We search 13 crystals that contain molybdenum for a formation energy of −0.97 eV/atom, allowing 0.02 eV/atom either way. One candidate at a time, the formation energy is calculated with PBE+D3(BJ) in GPAW. Earlier calculations provide the volume per atom of every candidate, as listed here.

```
candidate,structure,volume per atom (Å³)
VMo3Se3S5,P3m1,17.98
MoTeSe,P6_3mc,21.68
TiMoS4,Cm,17.31
Mo2PSe2,R-3m,18.14
Mo4TeSe5S2,P3m1,19.51
MoSeS,P-6m2,18.41
Mo4TeSe7,Pm,20.23
Mo4SeS7,Pm,17.57
NbReMo2S8,P3m1,17.45
ReMoS4,P-3m1,16.97
W2Mo2Te5SeS2,Pm,21.93
ReW2MoS8,P3m1,17.20
W3MoS8,P-6m2,17.36
```

Earlier results for crystals that contain molybdenum show that those with a larger volume per atom mostly have a higher formation energy as well. We use this to guide the choice among the candidates. We begin with TiMoS4, which gives −1.09 eV/atom. The result is below the target. We therefore move to a larger volume per atom and try Mo2PSe2 (18.14 Å³), which gives −0.29 eV/atom. Joining the last two results with a straight line points to a volume per atom of about 17.43 Å³. Among the remaining crystals, NbReMo2S8 is closest with 17.45 Å³. It yields −0.90 eV/atom. A straight line through the last two results puts the target at a volume per atom of about 17.37 Å³. Of the candidates left, W3MoS8 comes nearest (17.36 Å³), and it gives −0.98 eV/atom. So this crystal is the one we were searching for, and we can stop here.